### Minimum optical phonon frequency across crystals of space group P3m1: looking for a match to the target

The goal here is to find, among 12 crystals of space group P3m1, one with a minimum optical phonon frequency of 54.1 cm⁻¹, within 4.0 cm⁻¹. Candidates were calculated one after another with PBEsol in CP2K.

Below, each candidate is listed with its bulk modulus as found in earlier calculations.

| candidate | bulk modulus (GPa) |
|---|---|
| ScInN2 | 138.63 |
| AlAgTe2 | 55.69 |
| Al3SbAs2 | 60.81 |
| AlInSbP | 53.43 |
| YInN2 | 111.73 |
| Si5Sn | 75.85 |
| AlWN2 | 247.10 |
| HfCdN2 | 178.24 |
| AlGaIn2Sb4 | 45.28 |
| Zn4TeSeS2 | 64.78 |
| LaLuO3 | 132.20 |
| CdHgSeS | 54.74 |

Among crystals of space group P3m1, a higher bulk modulus has mostly gone with a higher minimum optical phonon frequency in earlier results, and the search uses this. First in line is Si5Sn. Its minimum optical phonon frequency is 64.6 cm⁻¹. That is too high, so a crystal with a lower bulk modulus comes next: Al3SbAs2, with a bulk modulus of 60.81 GPa. It gives 50.7 cm⁻¹. So this is the crystal we were after, and no further candidates need checking.